We had 8 crystals that contain magnesium and wanted one with a band gap of 0.52 eV, give or take 0.10 eV. Each candidate took its own vdW-DF-cx calculation in VASP, one after the other. Before any of this, the crystal structures had been relaxed with HSE06. We already had the mean atomic mass for each candidate, as the table below shows.

| candidate | structure | mean atomic mass (u) |
|---|---|---|
| Mg6Te5Se | C2/m | 72 |
| Mg3Te2Se | Immm | 68 |
| Mg6TeSe5 | C2/m | 56 |
| Mg3N2 | P6_3/mmc | 20 |
| MgGeO3 | R-3 | 29 |
| MgCN2 | P6_3/mmc | 16 |
| MgSe | rock salt | 52 |
| MgTe | rock salt | 76 |

Earlier results for crystals that contain magnesium showed that those with a higher mean atomic mass mostly had a smaller band gap. We used that to guide the choice. First up was Mg6Te5Se. Its band gap was 0.63 eV. Since the result was above the target, we moved to a higher mean atomic mass and took MgTe (76 u), which gave 0.56 eV. So this crystal was the one, and the search ended.